Using PBE+D3 in SIESTA, we search for the biaxial strain in the (0001) plane that gives Al2GaInO6 (R3) a volume per atom of 10.23 Å³, within a tolerance of 0.02 Å³. Only the settings 0, +1, +2 and +3 % can actually be computed here.

We start at +1 % and get 10.09 Å³. We are too low at the moment. Recall that stretching a crystal usually gives it more volume. Following that, we try +3 % next, which gives 10.36 Å³. Drawing a straight line through the last two results, we expect the target at about +2.0 %. At +2 %, the nearest setting we can use, the result is 10.22 Å³. That is within the tolerance, so the search ends here after three runs.